# ZnO (wurtzite): finding the biaxial strain in the (0001) plane that gives the wanted bulk modulus

At which biaxial strain in the (0001) plane does the bulk modulus of ZnO (wurtzite) come to 153 GPa, within 1 GPa? We run PBEsol calculations in Quantum ESPRESSO to find out. At present the workflow accepts just the settings -1, -0.5, 0, +0.5 and +1 %.

We start at 0 % and get 147 GPa.

We are below the target, but one result cannot show the direction. A second run at -1 % gives 153 GPa.

The value is close enough to 153 GPa, so no further runs follow.